Search over biaxial strain in the (001) plane for Si3Sn (Fmm2). Target mean nearest-neighbour distance: 2.444 Å within 0.001 Å. Each run is a GFN1-xTB calculation in tblite. The available settings are -0.5, 0, +0.5 and +1 %. No others can be run.

The first run is at 0 %. It gives 2.439 Å. Current value: too low. Since stretching a crystal usually moves its atoms apart, the search moves toward +0.5 %. The run at +0.5 % gives 2.444 Å. This is close enough. The search is complete after two runs.